Which of 14 crystals of four elements has a band gap of 2.883 eV, within a tolerance of 0.100 eV? To answer this, the band gap of individual candidates is calculated in turn with LDA in CP2K. Structural relaxation had been carried out beforehand with PBEsol, and the resulting structures were used without further change. The following table lists the known mean atomic mass of each candidate.

```
candidate    structure  mean atomic mass (u)
Fe2CoNiB2           Cm                  41.8
LaSc3B4O12         R32                  25.5
In2Ag2GeS6          Cc                  64.6
ScZn2Al3O8          Cm                  27.5
Ni2CuAg3Sn2         Pm                  92.7
Y3AlGaN5            Cm                  43.3
CaCoNiSn2        I-4m2                  79.0
NaVCuN2          P-4m2                  33.1
MgTiGeO5          Amm2                  28.1
Cs2GeSnBr6      P4/mmm                  93.7
Mn2SeSO8          Amm2                  29.1
K3NaCr2O8        P-3m1                  26.6
ScAl3Ga2N6        P3m1                  29.1
Sc3InBN5          I4mm                  33.1
```

The choice of candidates draws on earlier results for crystals of four elements, which indicate that a higher mean atomic mass mostly goes together with a smaller band gap.

As the first candidate, Fe2CoNiB2 is calculated, yielding a band gap of 0.000 eV. The result is below the target, which points to a crystal with a lower mean atomic mass. For LaSc3B4O12, with a mean atomic mass of 25.5 u, the value obtained is 4.307 eV. Since the result exceeds the target, the next candidate is chosen with a higher mean atomic mass. This is NaVCuN2, with a mean atomic mass of 33.1 u, and its calculation yields 0.000 eV. A straight line through the last two results places the target at a mean atomic mass of about 28.0 u. Of the remaining candidates, MgTiGeO5 comes nearest, with 28.1 u, and it gives 2.643 eV. Drawing a straight line through the two most recent results, the target corresponds to a mean atomic mass of roughly 27.6 u. Among the candidates left, ScZn2Al3O8, with 27.5 u, lies closest, and its calculation gives 2.494 eV. The value obtained for ScZn2Al3O8 moved in the wrong direction, indicating that the mean atomic mass is not all that governs the result. To raise the result, a candidate with a lower mean atomic mass is selected, namely K3NaCr2O8 (26.6 u). It yields 2.920 eV. The deviation from the target lies within the tolerance. This crystal is accordingly the one sought, found after six runs.